# Biaxial strain in the (001) plane needed for a target density in ZnSnAsP (I2_12_12_1)

ZnSnAsP (I2_12_12_1): vary biaxial strain in the (001) plane until the density is 4.96 g/cm³ (tolerance 0.01 g/cm³). Calculated with MACE-MPA-0 using MACE. Runs are available only at -3, -2, -1 and 0 %.

At 0 %: 4.88 g/cm³. Value so far is too low. Since stretching a crystal usually lowers its density, the next setting is −1 %, which gives 4.92 g/cm³. From a linear fit to the last two runs, target near −2.0 %. Closest setting −2 % gives 4.96 g/cm³. The result is close enough to 4.96 g/cm³. Search ends.